We look for a band gap of 0.529 eV, within 0.070 eV, among 15 crystals that contain selenium. The candidates are calculated one after the other with AM05, run in Quantum ESPRESSO. Before these calculations, each structure had been relaxed with PBEsol.

The mean atomic mass is already known for every candidate. It is listed below.

| candidate | structure | mean atomic mass (u) |
|---|---|---|
| NaAl2AgSe4 | I-4 | 62.6 |
| ZnCdSe2 | P3m1 | 83.9 |
| AlAgSe2 | I-42d | 73.2 |
| TiNb2VSe8 | C2/m | 76.4 |
| Pb3SeS2 | P-3m1 | 127.4 |
| Fe4Te3Se | P-6m2 | 85.6 |
| NaYSe2 | R-3m | 67.5 |
| MgZnSeS | P3m1 | 50.2 |
| YSe | Immm | 83.9 |
| LaNbSe4 | C2/c | 91.3 |
| NaInSe2 | R-3m | 73.9 |
| Mg3Se2S | I-4m2 | 43.8 |
| La2SeSO2 | Cmc2_1 | 70.1 |
| CaZnCdSe3 | P3m1 | 75.8 |
| Au3Se2 | P-42_1m | 149.8 |

A trend from earlier results guides the choice. Among crystals that contain selenium, those whose mean atomic mass is higher mostly have a band gap that is smaller. First in line is YSe. The calculated band gap is 0.000 eV. Too low. To bring the value up, we move to a lower mean atomic mass. The next candidate is NaYSe2 with 67.5 u, and it gives 1.757 eV. Drawing a straight line through the last two results, we expect the target near a mean atomic mass of 79.0 u. The closest remaining candidate is TiNb2VSe8 at 76.4 u, and it gives 0.000 eV. A straight line through the last two results puts the target at a mean atomic mass of about 73.7 u. Of the crystals left, NaInSe2 comes nearest, with 73.9 u. It gives 1.036 eV. Too high. To bring the value down, we move to a higher mean atomic mass. The next candidate is CaZnCdSe3 with 75.8 u, and it gives 0.963 eV. The search ends here without a match. Judging by the results so far and the rule that guided the search, the wanted crystal should have a mean atomic mass between 75.8 u and 76.4 u. None of the untried candidates falls in that range. The closest result came from CaZnCdSe3, at 0.963 eV.